In this exercise, we search 12 crystals of space group I-42d for one with a minimum direct gap of 2.324 eV, to within 0.100 eV. Each candidate is calculated separately with HSE06 in the unnamed code. The structures used here come from an earlier relaxation with r2SCAN. Before starting, here is the mean atomic mass of every candidate:

```
candidate  mean atomic mass (u)
In2GeTe                  107.47
Zn2SeS                    60.45
CdSiAs2                   72.58
MgSiAs2                   50.56
CdSnAs2                   95.24
CdGeAs2                   83.72
Cd2TeSe                  107.85
CuPN2                     30.63
LiAlTe2                   72.28
GaAlP2                    39.66
Lu2SnTe                  149.06
Mg2TeSe                   63.80
```

For crystals of space group I-42d, a higher mean atomic mass mostly goes with a smaller minimum direct gap, according to earlier results. This helps us decide which candidate to try.

First we calculate Lu2SnTe and obtain 0.815 eV. We need a higher result, which points to a lower mean atomic mass. In2GeTe, with 107.47 u, gives 0.413 eV. The result for In2GeTe is further off, although the rule of thumb said otherwise. This shows that the mean atomic mass does not tell the whole story. We go on. We need a higher result, which points to a lower mean atomic mass. MgSiAs2, with 50.56 u, gives 1.810 eV. That is too low, so the next candidate should have a lower mean atomic mass: GaAlP2, with 39.66 u. It gives 2.281 eV. That meets the target of 2.324 eV within the tolerance, so this is the crystal we wanted.